**Searching crystals that contain sulfur for a target cohesive energy**

Which of 12 crystals that contain sulfur had a cohesive energy of 3.19 eV/atom, within 0.03 eV/atom? To find out, we calculated the cohesive energy of one candidate at a time, using RPA@HF in VASP 6.6.1. Before these calculations, the crystal structures had been relaxed with HSE06. For every candidate, the mean atomic mass was known in advance. It is given in the table below.

```
candidate        mean atomic mass (u)
ZnS (wurtzite)                     49
GaCdAsS (R3m)                      72
CaCu2S2 (P-3m1)                    46
GaCuS2 (R-3m)                      49
AgGaS2 (P3m1)                      60
LiBS2 (I-42d)                      20
AgBS2 (I-42d)                      46
MgCdS2 (P-4m2)                     50
MgZnS2 (P3m1)                      38
MgGeS3 (R-3)                       39
AlAuS2 (P3m1)                      72
MgCdS2 (P3m1)                      50
```

Our choice was guided by earlier results for crystals that contain sulfur. In those, a higher mean atomic mass had mostly come with a lower cohesive energy.

We started with MgGeS3. Its cohesive energy was 3.30 eV/atom. Too high. We moved to a crystal with a higher mean atomic mass and chose CaCu2S2, at 46 u. Its result was 3.70 eV/atom. The calculation for CaCu2S2 moved away from the target. This went against the rule of thumb, so the mean atomic mass did not tell the whole story. The search continued. We were above the target. Following the rule of thumb, we tried GaCdAsS, whose mean atomic mass of 72 u is higher. The result was 2.78 eV/atom. A straight line through the last two results put the target at a mean atomic mass of about 60 u. Of the candidates left, AgGaS2 came nearest (60 u), and it gave 3.05 eV/atom. The last value was too low, so we looked for a lower mean atomic mass. With 50 u, MgCdS2 (P-4m2) fit, and it gave 3.18 eV/atom. Its result fell within the tolerance of the target, and we ended the search after five runs.